For InCuSe2 (I-42d), find the thickness of a film with (110) faces at which the ionisation energy comes to 4.91 eV within 0.01 eV. Each run is a calculation with PBE in GPAW 26.7.0 with local orbitals. The crystal structures were relaxed beforehand with another method, PBEsol. At settings other than 4.1, 6.1, 8.2 and 10.2 Å, no runs are possible.

At 10.2 Å, the first run gives 4.78 eV.

Result of the first run: too low, at an extreme setting. That leaves the settings on one side only. Next: 6.1 Å, which gives 4.91 eV.

The search therefore ends here, after two runs, with a result close enough to 4.91 eV.